Using the unnamed code with PBEsol, we search for the share of Ni replaced by Pd at which Ni4Si3Ge (Pm) has a lattice parameter c of 5.5918 Å, to within 0.0300 Å. Runs can be done at 0, 25, 50, 75 and 100 %, but not at any setting in between or beyond.

The first run, at 25 %, gives 5.7384 Å.

Since the result is too high and the direction is not yet known, we make a second run at 50 %. The result is 5.8799 Å.

Going this way did not help, so we try the other side at 0 % and get 5.5795 Å.

That meets the target of 5.5918 Å. The search is complete after three runs.